For NaAuBr2 (R-3m), we look for the pressure at which the lattice parameter c comes to 19.353 Å, allowing 0.030 Å either way. We use PET-OMat-S in UPET for each calculation. Only the settings 0, 0.5, 1 and 2 GPa can be used for the runs, so we have to pick from this list.

At 0 GPa, the first calculation gives 19.513 Å. The value so far is too high. Since pressure usually shortens the lattice parameters, the next run uses 1 GPa, and it gives 19.165 Å. The linear estimate from the last two runs is about 0.46 GPa. The closest setting we can use is 0.5 GPa, which gives 19.336 Å. This result is within the tolerance, and we are done after three runs.